Candidates from 14 crystals of space group Cmce are calculated one by one with SevenNet-0 in SevenNet 0.13.0 until one has a density of 4.5 g/cm³ within 0.2 g/cm³.

The mean atomic mass of each candidate is already known:

```
candidate	mean atomic mass (u)
LaTeO	94
YBi2	169
YPb2	168
Sn	119
YSn2	109
Ag2Te	114
CoSi2	38
Ca2RuO4	35
Mg2RuO4	31
BaSiN2	48
InCu3O2	56
LaSO	62
MgHfO3	50
NiGe2	68
```

Among crystals of space group Cmce, a higher mean atomic mass has mostly gone with a higher density in earlier results. The choice is guided by this. We start with BaSiN2, whose density comes out as 5.1 g/cm³. Being too high, the result calls for a lower mean atomic mass. Mg2RuO4, with 31 u, gives 4.4 g/cm³. This is the crystal sought, and the search ends.